Goal: find the share of Se replaced by S that brings the film height of ScSbTe2Se (single layer) to 7.16 Å, give or take 0.02 Å. Method: SevenNet-0, code: SevenNet. Calculations can be done at 0, 33.3, 66.7 and 100 %, and at no other setting.

At 0 % the result is 7.11 Å. With the first run at an end of the range and its value too low, there is just one side left to search. Next in line is 66.7 %, giving 7.23 Å. Drawing a straight line through the last two points puts the target near 28 %. So we go to 33.3 %, which gives 7.15 Å. This is within the tolerance, and the search is complete after three runs.

Below is the full list of runs, in the same order as they were made.

```
share replaced (%)  height (Å)
0                         7.11
66.7                      7.23
33.3                      7.15
```